We look for an elastic constant C11 of 63 GPa, within 3 GPa, among 8 crystals of space group R3m. Each candidate gets its own PET-MAD-S 1.6+D3(BJ) calculation in UPET 0.3.1.

Earlier calculations give the mean nearest-neighbour distance for each candidate. The values are listed below.

| candidate | mean nearest-neighbour distance (Å) |
|---|---|
| AlBiTeSe2 | 2.761 |
| Cd7Se2S5 | 2.551 |
| ZnCdAsBr | 2.486 |
| NaGaTeS | 2.406 |
| AlGa3In3P7 | 2.388 |
| GaInTe2 | 2.686 |
| TiSiC2 | 1.917 |
| Al4GaSb5 | 2.657 |

Earlier results for crystals of space group R3m show that a larger mean nearest-neighbour distance mostly goes with a lower elastic constant C11. This guides the choice among these candidates.

The search begins with Cd7Se2S5. The result is 84 GPa.

Too high. Next comes Al4GaSb5, whose mean nearest-neighbour distance is larger at 2.657 Å. Its result is 93 GPa.

The result for Al4GaSb5 moved away from the target, against the rule of thumb. So the mean nearest-neighbour distance is not all that counts. The search continues. Since the result is too high, the next choice is AlBiTeSe2, with a larger mean nearest-neighbour distance of 2.761 Å. The calculation gives 48 GPa.

A straight line through the two latest results hits the target at a mean nearest-neighbour distance of roughly 2.726 Å. The best match left is GaInTe2 with 2.686 Å. Its value is 65 GPa.

Its result lies within the tolerance of the target value, 63 GPa. This crystal is the one sought.